To find the strain along [0001] under uniaxial stress at which the volume per atom of InP (wurtzite) comes to 25.50 Å³ (within 0.02 Å³), I did a series of r2SCAN+D4 calculations with the unnamed plane-wave code. Only -1, 0, +1 and +2 % are available as settings for these runs.

The run at −1 % came first, with 25.37 Å³. With the current value too low, and given that stretching a crystal usually gives it more volume, the sensible next step was 0 %. It produced 25.51 Å³. With that, the target of 25.50 Å³ is met within the tolerance, and the search is done.